Finding the biaxial strain in its plane that gives WSeS (single layer) a chosen minimum direct gap

We want the biaxial strain in its plane at which WSeS (single layer) has a minimum direct gap of 2.06 eV, within 0.03 eV. To find it, runs are made with PBE in FLEUR. The calculations use structures that had previously been relaxed with PBEsol. Calculations can be run only at the following settings: -1.5, 0, +1.5 and +3 %.

Starting at 0 %, we obtain 1.84 eV. That is too low, and one run does not show which way to go, so a second run is made at +3 %. It gives 1.47 eV. The last two points, joined by a straight line, reach the target at about -1.8 %. The closest available setting, -1.5 %, gives 2.07 eV. That is close enough to the target to count, and the search ends here.